The share of Ge replaced by C at which the volume per atom of Ge5Sn3 (P-43m) comes to 17.5 Å³, within 0.7 Å³, is sought. Calculations were performed with r2SCAN in VASP 6.6.1. No settings other than 0, 20, 60, 80 and 100 % were considered in the calculations.

First, a run at 100 % is performed, giving 13.0 Å³. The extreme setting used first gave too low a value. Consequently, only the settings on one side were left to be tried, and the run with 80 % followed, yielding 15.0 Å³. A linear estimate through the last two results gives about 55 %. The closest available setting, 60 %, is used next and yields 17.7 Å³. The target 17.5 Å³ is thereby reached within the tolerance, and no further runs were made.